Adjusting the pressure to set the minimum direct gap of NaCl (rock salt)

The question here is which pressure brings the minimum direct gap of NaCl (rock salt) to 6.99 eV within 0.05 eV, and we address it with HSE06@PBE in GPAW 26.7.0. Before these calculations, the structures had been relaxed with PBEsol. Because the runs could be performed only at 0, 2, 4, 6 and 8 GPa, the search for the wanted value is restricted to these settings.

A first calculation at 0 GPa gives 6.48 eV. With the first run at a limit of the range and its value too low, the search could move in one direction only. It turned next to 4 GPa, and the result was 7.02 eV. This lies within the tolerance, so the search ends here.